### Effective electron mass of crystals that contain iodine: search for a target value

Which of 11 crystals that contain iodine has an effective electron mass of 0.40 mₑ, within 0.01 mₑ? Candidates were calculated one at a time with r2SCAN in GPAW 26.7.0. For each candidate the band gap was known from earlier calculations, as listed in the following table.

| candidate | structure | band gap (eV) |
|---|---|---|
| Na2PdI2Br4 | I4/mmm | 0.3 |
| NaLi3I4 | Pm-3m | 4.8 |
| CsGeIBr2 | P4/mmm | 0.5 |
| KBaI3 | P4/mbm | 3.9 |
| CsPbI2Br | P4/mmm | 1.7 |
| K2IBr | P4/mmm | 4.7 |
| Ba2HI2F | P2_1/m | 4.0 |
| Na2AgI3 | P-3m1 | 3.1 |
| BiSeI | Pnma | 1.9 |
| SrCaAsI | Pmm2 | 1.1 |
| KI | rock salt | 4.6 |

Earlier results for crystals that contain iodine showed that those with a larger band gap mostly had a larger effective electron mass. This guided the choice of candidates.

For Na2PdI2Br4, the first candidate, the effective electron mass came out as 0.11 mₑ.

The result was too low. Next came KBaI3, with a larger band gap of 3.9 eV, which gave 0.40 mₑ.

This crystal met the target within the tolerance, so the search ended here.